Screening crystals that contain gallium for a given band gap

Among 10 crystals that contain gallium, we look for a band gap of 1.6 eV within 0.1 eV, calculating one candidate after another with LDA in Quantum ESPRESSO. Before these calculations, all structures were relaxed with a different method, PBE+D3(BJ). We start from the mean atomic mass of each candidate, already available and shown below.

| candidate | mean atomic mass (u) |
|---|---|
| Ga2PN (P-6m2) | 46.1 |
| Ga3InTeSe3 (P3m1) | 86.1 |
| GaAlN2 (P3m1) | 31.2 |
| ScGaO3 (P3m1) | 32.5 |
| GaAgTeSe (P-6m2) | 96.0 |
| GaS (P-6m2) | 50.9 |
| Ga2Te2Se (R-3m) | 94.7 |
| Ga4Te2SeS (P3m1) | 80.6 |
| Li2Ga2TeSe3 (P3m1) | 64.7 |
| Ga2TeSe2 (R-3m) | 85.0 |

Among crystals that contain gallium, a higher mean atomic mass has mostly gone with a smaller band gap in earlier results, and the search uses this as a guide. First, GaS: the result is 1.3 eV. To raise the value, the next candidate has a lower mean atomic mass. This is ScGaO3 at 32.5 u, giving 1.7 eV. That meets the target of 1.6 eV within the tolerance. The search ends here, after two runs.